I am searching for the strain along [010] under uniaxial stress that brings the mean nearest-neighbour distance of Si4Ge3C (Amm2) to 2.171 Å, within 0.001 Å. Each run is a PBE+D3(BJ) calculation in CP2K 2026.2. My runs have to be done at one of -1.6, -0.8, 0, +0.8 and +1.6 %.

Starting at 0 %, I get 2.163 Å.

So far the result is too low. I know that stretching a crystal usually moves its atoms apart, so the next setting to try was +1.6 %. It gave 2.171 Å.

This is within tolerance, so the search ends after two runs.